Target: a minimum direct gap of 0.46 eV, within 0.09 eV, among 8 crystals of four elements. Calculations run one candidate at a time, with r2SCAN in VASP.

From earlier calculations, mean nearest-neighbour distance for each candidate is as follows.

| candidate | structure | mean nearest-neighbour distance (Å) |
|---|---|---|
| Cu2HgSiS4 | Pmn2_1 | 2.2318 |
| Zn2CdHg2Te5 | Imm2 | 2.7168 |
| Ca2Mg4Bi3As | P3m1 | 2.8988 |
| SrTe2C2N2 | C2/c | 1.6329 |
| Sc4GaIn3N8 | Pm | 2.2308 |
| ZnAg2SnS4 | Pmn2_1 | 2.3933 |
| Ga2In2As3P | P3m1 | 2.4855 |
| BaCaW2O8 | I-4 | 1.9298 |

The choice follows earlier results for crystals of four elements: those with a larger mean nearest-neighbour distance mostly have a smaller minimum direct gap.

First candidate: Sc4GaIn3N8, with a minimum direct gap of 1.66 eV. Since the value is too high, Ga2In2As3P is tried next for its larger mean nearest-neighbour distance of 2.4855 Å. It gives 0.46 eV. The search ends here, with this crystal as the answer.